## Which pressure gives TiRuCN (P6_3mc) the wanted lattice parameter a

The goal is to find the pressure at which the lattice parameter a of TiRuCN (P6_3mc) comes to 2.9285 Å, give or take 0.0020 Å. The tool for this is r2SCAN, run in VASP 6.6.1. Runs were possible at a fixed set of values, namely 0, 2, 4 and 6 GPa.

The search begins at 0 GPa, which gives 2.9724 Å.

So far the value is too high. Physics tells us that pressure usually shortens the lattice parameters. That points the search toward 4 GPa. The run there gives 2.9431 Å.

Drawing a straight line through the last two results points to about 6.0 GPa. The closest setting we can use is 6 GPa. It gives 2.9293 Å.

The value falls within the tolerance. With three runs, the search is complete.

All of the calculations described so far appear below. They are listed in the order they were run.

| pressure (GPa) | a (Å) |
|---|---|
| 0 | 2.9724 |
| 4 | 2.9431 |
| 6 | 2.9293 |